**Which of the crystals of space group R3 has the wanted formation energy**

The question is which of 9 crystals of space group R3 has a formation energy of −1.685 eV/atom, within 0.100 eV/atom. I calculated the formation energy with PBE in GPAW, one candidate at a time.

Here is the volume per atom for each candidate, taken from earlier calculations:

| candidate | volume per atom (Å³) |
|---|---|
| Ta3V3GaGe | 15.7 |
| Co3NiSn4 | 15.9 |
| MgHf2ZnO6 | 11.8 |
| Ru4Ge3Pb | 15.8 |
| Hf2FeCuO6 | 12.0 |
| Ru4SiSn3 | 16.5 |
| La2LuAlO6 | 14.2 |
| Al4CoNi3 | 12.4 |
| Al3InO6 | 9.8 |

Among crystals of space group R3, the earlier data show volume per atom and formation energy mostly rising together: a larger volume per atom usually means a higher formation energy. The choice of candidates follows that. The first calculation is for La2LuAlO6. It gives −3.165 eV/atom. The value falls short, so the search moves to a larger volume per atom. Co3NiSn4, with 15.9 Å³, comes out at 0.038 eV/atom. From the last two results, a linear estimate gives a volume per atom of about 15.0 Å³. Of the remaining crystals, Ta3V3GaGe is nearest with 15.7 Å³. Its result is −0.156 eV/atom. After three runs, I have to report that the search came up empty. The results and the search rule both point to a volume per atom somewhere between 14.2 Å³ and 15.7 Å³, and there's no untried candidate in that interval. La2LuAlO6's value of −3.165 eV/atom was the nearest we got.